# Search over pressure for a target lattice parameter a of Ta2NbVO10 (Amm2)

The task was to determine at which pressure Ta2NbVO10 (Amm2) has a lattice parameter a of 6.9491 Å to within 0.0200 Å. I answered it with PBE runs in VASP 6.6.1. Calculations can be carried out at 0, 5, 10, 15 and 20 GPa and at no other setting.

Starting point: 0 GPa, result 7.0709 Å. At this point the result is too high. I know that pressure usually shortens the lattice parameters, so the next setting to try is 10 GPa. It gave 6.8270 Å. From a straight line through the last two runs I expected the target near 5.0 GPa. The run at 5 GPa, the nearest setting, gave 6.9398 Å. The result lies within the tolerance of the target, so no further runs are needed.